# The biaxial strain in its plane at which VBrO (single layer) reaches a target film height

For VBrO (single layer), we search for the biaxial strain in its plane that gives a film height of 5.392 Å within 0.010 Å. The calculations use PET-OMat-S in UPET. The available settings are 0, +1, +2 and +4 %, and no others.

We start at +2 % and obtain 5.481 Å. Since the result is too high and one run does not fix the direction, a second run follows at 0 %. It gives 5.595 Å. A straight line through the two latest results crosses the target near +3.6 %. We therefore calculate at +4 %, the nearest setting, and get 5.386 Å. The result meets the target within the tolerance, and the search stops after three runs.